The aim here is to find the pressure at which the Fermi velocity of Al2Co (P-3m1) comes to 4.503 ×10⁵ m/s, within 0.004 ×10⁵ m/s. Each step is a PBEsol calculation run in GPAW. Since calculations could be done at 0, 2, 4 and 8 GPa only, the question must be answered among these values.

A first calculation at 0 GPa yields 4.585 ×10⁵ m/s. The first run used a setting at the end of the available range, and its result was too high. Only settings on one side therefore remain, and the next to try is 2 GPa, which gives 4.564 ×10⁵ m/s. Fitting a straight line to the last two runs puts the target at about 7.8 GPa. We take 8 GPa, as close as we can get, and find 4.502 ×10⁵ m/s. That is close enough to 4.503 ×10⁵ m/s, and the search stops after three runs.